Which of 11 crystals that contain antimony has a minimum direct gap of 0.66 eV, within a tolerance of 0.04 eV? To answer this, the minimum direct gap of individual candidates is calculated in turn with r2SCAN+rVV10 in VASP 6.6.1. Structural relaxation had been carried out beforehand with PBEsol, and the resulting structures were used without further change. The following table lists the known mean atomic mass of each candidate.

```
candidate,mean atomic mass (u)
AlIn2Sb2As (Imm2),96
AlIn4Sb3As2 (Cm),100
K3Sb (P6_3/mmc),60
InAlSb2 (P3m1),96
Al4GaSb5 (Imm2),79
Al5GaSb6 (Pm),78
Al4Sb2AsP (Cm),57
Ca2SbCl (P3m1),59
AlGaIn2Sb4 (I-4),102
GaAlSb2 (R3m),85
Al2GaInSb4 (Pm),91
```

Earlier results for crystals that contain antimony show that those with a higher mean atomic mass mostly have a smaller minimum direct gap. This tendency guides the choice of candidates here.

As the first candidate, Al4GaSb5 is calculated, yielding a minimum direct gap of 1.50 eV. Since the result exceeds the target, the next candidate is chosen with a higher mean atomic mass. This is AlIn4Sb3As2, with a mean atomic mass of 100 u, and its calculation yields 0.27 eV. A linear estimate from the last two results puts the target near a mean atomic mass of 93 u. The closest remaining candidate is Al2GaInSb4 (91 u), which yields 0.53 eV. A straight line through the last two results places the target at a mean atomic mass of about 86 u. Of the remaining candidates, GaAlSb2 comes nearest, with 85 u, and it gives 0.65 eV. As this value is within the tolerance of the target, the search is concluded, and this crystal is the one sought.